The aim here is a mean nearest-neighbour distance of 2.2076 Å for NaScO2 (R-3m), to within 0.0020 Å, by adjusting the biaxial strain in the (0001) plane. Each trial is a calculation with CHGNet 0.3.0 in the chgnet package. Only the following settings can be computed: -1.5, 0, +1.5 and +3 %.

The first run, at 0 %, gives 2.2234 Å. The value so far is too high. Since stretching a crystal usually moves its atoms apart, the next setting to try is -1.5 %, on the side this points to. It gives 2.2086 Å. This result is within the tolerance, which brings the search to an end.